The task is to find which of 11 crystals that contain titanium has a transverse speed of sound of 2.692 km/s, within 0.070 km/s. Single-candidate runs with CHGNet 0.3.0 in the chgnet package are used. Each candidate is listed with its mean atomic mass, which is already known.

| candidate | mean atomic mass (u) |
|---|---|
| La2TiNiO6 (P4/mmm) | 48 |
| Ti3WPb3O12 (R3) | 60 |
| TiTa2CrO8 (Imm2) | 49 |
| TiO2 (P4_2/mnm) | 27 |
| HfTi2TaO8 (Cmmm) | 49 |
| Ti2FeNiO6 (R3) | 31 |
| Hf2TiTaO8 (P2) | 59 |
| La2TiFeO6 (P4/mmm) | 48 |
| HfTi2NbO8 (Cmmm) | 41 |
| TiZnNi3SiO8 (R3m) | 32 |
| Sr2TiMnO6 (P4/mmm) | 37 |

The selection uses a trend seen in earlier results for crystals that contain titanium: a higher mean atomic mass mostly comes with a lower transverse speed of sound. Starting with Hf2TiTaO8 gives 1.883 km/s. Below target, so the next choice is TiTa2CrO8, with a lower mean atomic mass of 49 u. It yields 2.707 km/s. This meets the target within the tolerance, and the search among the crystals ends here.